Problem: find the pressure for which the lattice parameter c of Co2Ni2RuSi10 (R3m) equals 47.5736 Å within a tolerance of 0.0200 Å. Calculations use PBEsol in SIESTA. Consider only 0, 1.5, 3 and 4.5 GPa, since runs at any other setting are not possible here.

A first calculation at 0 GPa gives 47.8016 Å. The current result is too high. It is known that pressure usually shortens the lattice parameters. The search therefore moves to 3 GPa, which gives 47.5785 Å. The value is accepted. In total, two runs were made.